Strain along [001] under uniaxial stress and the uniaxial stress of Ru5Si3 (Pbam)

Calculations with PET-OMat-S in UPET are used to find the strain along [001] under uniaxial stress at which Ru5Si3 (Pbam) attains a uniaxial stress of -3.27 GPa, to within 0.70 GPa. Runs can be carried out at -2.4, -1.2, +1.2 and +2.4 %, and at no other setting.

The opening run is made at +1.2 % and gives 3.24 GPa. The value obtained so far is too high. Since more stretching needs more tensile stress, the next run uses -1.2 %, which gives -3.28 GPa. This satisfies the tolerance, which concludes the search.